The question for SrGa2 (P6/mmm) is at which strain along [1-100] under uniaxial stress its density reaches 5.10 g/cm³, within 0.01 g/cm³. We answer it with PBEsol calculations in GPAW. It is worth keeping in mind that the runs are limited to a fixed set of settings, namely -4.5, -3, -1.5 and 0 %.

A first calculation at 0 % yields 4.96 g/cm³.

As stretching a crystal usually lowers its density, and the present value is too low, the search moves towards -3 %. With this setting we obtain 5.06 g/cm³.

From a straight line through the two latest points, the target should lie near -4.2 %. The closest setting available, -4.5 %, yields 5.10 g/cm³.

The result therefore meets the target of 5.10 g/cm³ within the tolerance, and we end the search.